Locating a crystal of specified effective hole mass among crystals that contain selenium

Candidates are drawn from 10 crystals that contain selenium, and for each in turn the effective hole mass is calculated with LDA in GPAW 26.7.0 with local orbitals. The aim is a value of 0.523 mₑ, within 0.050 mₑ. The calculations start from structures relaxed beforehand with r2SCAN+rVV10.

Values of the band gap from earlier calculations are given for each candidate in the table below.

| candidate | band gap (eV) |
|---|---|
| GeSnSe2 (Pm) | 0.615 |
| Ge4Te2SeS (Pm) | 0.314 |
| Ge2SeS (Pmc2_1) | 0.921 |
| GeSe (Pnma) | 0.779 |
| Ge2Bi2Se5 (P-3m1) | 0.370 |
| Pb8Te3Se4S (Pm) | 0.313 |
| Ge8Te3Se4S (Pm) | 0.653 |
| Sn8Te3Se4S (Pm) | 0.557 |
| Ge4Te3Se (Pm) | 0.331 |
| Pb4TeSe2S (Pm) | 0.364 |

In earlier results for crystals that contain selenium, those with a larger band gap have mostly shown a larger effective hole mass. The search makes use of this.

The search begins with GeSnSe2, which gives 0.333 mₑ.

With the result below the target, GeSe follows, having a band gap of 0.779 eV, which is larger. Its result is 1.323 mₑ.

From the last two results, a linear estimate suggests a band gap of about 0.646 eV. The remaining candidate nearest to this is Ge8Te3Se4S (0.653 eV), giving 0.568 mₑ.

This crystal meets the target within the tolerance and is the one sought, found after three runs.